The target is a transverse strain of 0.524 % for ZnSiO3 (R-3). A deviation of up to 0.050 % is acceptable. We change the strain along [1-100] under uniaxial stress and calculate with PBE in the unnamed code. Only the following settings can be chosen for a run: -1.5, -0.75, +0.75 and +1.5 %.

First we try +0.75 %. We obtain -0.208 %. The current value is too low. Here the physics helps, since a crystal that is stretched in one direction usually shrinks across it. The next setting is therefore -1.5 %. It gives 0.520 %. With 0.520 % at -1.5 %, we are within the tolerance. So -1.5 % is our result. The search needed two runs.